The share of S replaced by Te is adjusted until the Young's modulus of PbS (rock salt) lies within 0.4 GPa of 62.3 GPa. Each run uses rev-vdW-DF2 as implemented in CP2K 2026.2. The calculations are available only at the following settings: 0, 25, 50, 75 and 100 %.

The initial setting is 100 %. It gives 61.5 GPa. The first run was made at an extreme setting. Its result was too low. This left only the settings on one side as candidates. The next choice was 75 %, which gave 62.5 GPa. This result lies within the tolerance, so the search ends here. The setting for exactly 62.3 GPa, interpolated between the runs, is about 80.0 %.